To identify which of 9 crystals that contain fluorine has a longitudinal speed of sound of 4.701 km/s within 0.100 km/s, we calculate the candidates one at a time with PW91 in SIESTA 5.4.2. The table below lists the mean nearest-neighbour distance of each candidate from earlier calculations.

| candidate | mean nearest-neighbour distance (Å) |
|---|---|
| InH2F (P4/mmm) | 1.97 |
| KF (rock salt) | 2.70 |
| CsF (rock salt) | 3.03 |
| Cs2NaInF6 (Fm-3m) | 2.37 |
| ScH2F (P4/mmm) | 1.96 |
| LiZnAlF6 (P312) | 1.89 |
| RbF (rock salt) | 2.86 |
| GaH2F (P4/mmm) | 1.80 |
| CsRbZrF6 (P3m1) | 2.25 |

Earlier results for crystals that contain fluorine show that those with a larger mean nearest-neighbour distance mostly have a lower longitudinal speed of sound, and this trend guides the choice among the candidates.

A first calculation for ScH2F gives 7.245 km/s. The value exceeds the target, and we choose KF, whose mean nearest-neighbour distance is larger at 2.70 Å. It gives 4.685 km/s. With this result, the search finds the crystal that matches the target of 4.701 km/s.